Tuning the density of CoNi2Si2Ge (Pm) by changing the biaxial strain in the (001) plane

In this example, the question is at which biaxial strain in the (001) plane the density of CoNi2Si2Ge (Pm) reaches 7.284 g/cm³, within 0.009 g/cm³. To answer it, we run calculations with PBEsol in VASP. You cannot pick any value you like here. Runs are possible at -1.5, 0, +1.5 and +3 %, and at no other settings.

As a first run, we take 0 %. This gives 7.236 g/cm³. So far the value is too low. Since stretching a crystal usually lowers its density, the next setting should lie on the side this points to, so we try -1.5 %. It gives 7.288 g/cm³. We are now within the tolerance, which ends the search after two runs.